I need the strain along [001] under uniaxial stress at which TiSi (Cmmm) has a maximum zone-centre phonon frequency without LO shift of 363.65 cm⁻¹, with a tolerance of 1.00 cm⁻¹. To find it I ran PBEsol calculations in VASP at several settings. My runs are limited to -3.6, -2.4, -1.2 and 0 %.

At -1.2 % the result is 372.71 cm⁻¹.
The value is above the target. With only one point I cannot tell which way to move, so I ran a second calculation at -3.6 %, which gives 386.31 cm⁻¹.
A straight line through the last two runs reaches the target at about +0.4 %. The nearest available setting is 0 %, which gives 364.20 cm⁻¹.
That meets the target within tolerance. I ended the search after three runs.